At which strain along [100] under uniaxial stress does the mean nearest-neighbour distance of SnPb5Se3S3 (Cm) come to 2.9139 Å, within 0.0007 Å? Calculations with LDA, run in VASP, are used to find out. Results can only be obtained for -4.5, -3, -1.5 and 0 %.

The search begins at 0 %, which gives 2.9267 Å. At this stage the result is too high. It is known that stretching a crystal usually moves its atoms apart, so the search moved to −1.5 %, which gave 2.9234 Å. On a linear estimate from the two latest runs, the target lies near −5.8 %. The nearest setting is −4.5 %, giving 2.9134 Å. The result is within the tolerance, and no further runs are needed.